Which of 15 films with (010) faces has an ionisation energy of 4.82 eV, within 0.06 eV? The ionisation energy is calculated with PBE in GPAW, one candidate at a time. Structures had been relaxed with PBEsol before these calculations.

The table lists the band gap of each candidate, taken from earlier calculations.

| candidate | crystal structure | film | band gap (eV) |
|---|---|---|---|
| AlGaInP3(010) | Cm | 3.9 Å | 2.0 |
| GaIn2AsP2(010) | Imm2 | 6.1 Å | 0.4 |
| NaBiS2(010) | Fdd2 | 11.6 Å | 0.9 |
| MgCd3Se2S2(010) | Cm | 4.2 Å | 2.5 |
| GaCuSeS(010) | Cc | 7.7 Å | 1.3 |
| Al2GaP3(010) | Imm2 | 5.8 Å | 0.5 |
| Al2AsP(010) | Pmc2_1 | 20.4 Å | 1.4 |
| Al5As4P(010) | Cm | 8.0 Å | 1.1 |
| Si2GeSnC2(010) | Cm | 6.9 Å | 0.3 |
| Y2HfSiO7(010) | Cm | 13.8 Å | 3.9 |
| Sb4Te5Se(010) | C2/m | 4.2 Å | 1.2 |
| AlGaIn2P4(010) | Cm | 4.0 Å | 2.0 |
| ZnSiS3(010) | Cc | 5.6 Å | 1.7 |
| SrCl2(010) | Pnnm | 6.6 Å | 5.2 |
| AlInAsP(010) | Pm | 14.3 Å | 0.9 |

Earlier results for films with (010) faces suggest that a larger band gap usually comes with a higher ionisation energy. The search uses this.

The search starts with Si2GeSnC2(010), which gives 4.70 eV. The result falls short of the target, so a crystal with a larger band gap follows. GaIn2AsP2(010), with 0.4 eV, gives 4.88 eV. That matches 4.82 eV within the tolerance. The search stops after two runs.